Using CHGNet 0.3.0 in the chgnet package, we will calculate the longitudinal speed of sound of 11 crystals with the rock-salt structure one by one until we find one at 4.15 km/s, allowing a deviation of 0.20 km/s.

Before we start, let's look at the volume per atom of each candidate, as found in earlier calculations.

| candidate | volume per atom (Å³) |
|---|---|
| GeC | 10.30 |
| SiGe | 17.50 |
| TiN | 9.58 |
| ZrN | 12.28 |
| NaH | 14.05 |
| HfN | 11.64 |
| YSb | 30.02 |
| AlN | 8.40 |
| InN | 13.20 |
| LaP | 27.15 |
| LaAs | 28.95 |

What do earlier results for crystals with the rock-salt structure tell us? Mostly, a larger volume per atom goes together with a lower longitudinal speed of sound, and we will let this guide the choice.

To start, we calculate TiN and obtain 8.08 km/s. Because the result is too high, we choose LaP, whose volume per atom of 27.15 Å³ is larger. Its result is 4.32 km/s. This crystal matches the target, which ends the search after two runs.